**Finding the strain along [110] under uniaxial stress that gives SnO2 (rutile) a chosen density**

Goal: a density of 6.584 g/cm³ for SnO2 (rutile), within 0.006 g/cm³, by choosing the strain along [110] under uniaxial stress. Method: PBEsol, run in CP2K. Runs are available only at -0.8, 0, +0.8 and +1.6 %.

At +1.6 %, the first run yields 6.504 g/cm³.

So far the value is too low. We know that stretching a crystal usually lowers its density. The search therefore moves to +0.8 %. The result is 6.544 g/cm³.

A linear estimate from the last two runs points to about 0.00 %. The closest setting we can use is 0 %. The result there is 6.585 g/cm³.

The result is close enough to 6.584 g/cm³. The search is complete after three runs.